We want to know at which biaxial strain in the (100) plane the mean nearest-neighbour distance of TiTaSi4 (P2/c) comes to 2.561 Å, give or take 0.002 Å. The calculations were done with PET-OMat-S in UPET. I should say that runs are possible at -1.5, -0.75, 0, +0.75 and +1.5 % and at nothing in between.

The first run was at -0.75 %, with a result of 2.540 Å.

The value so far is too low. Since stretching a crystal usually moves its atoms apart, the next setting belongs on the side that corrects this, so I tried +0.75 %, which gives 2.556 Å.

The linear estimate from the two latest runs is about +1.22 %. At +1.5 %, the nearest setting available, the result was 2.562 Å.

This result is close enough to 2.561 Å, so no further runs are needed. The search took three runs in total.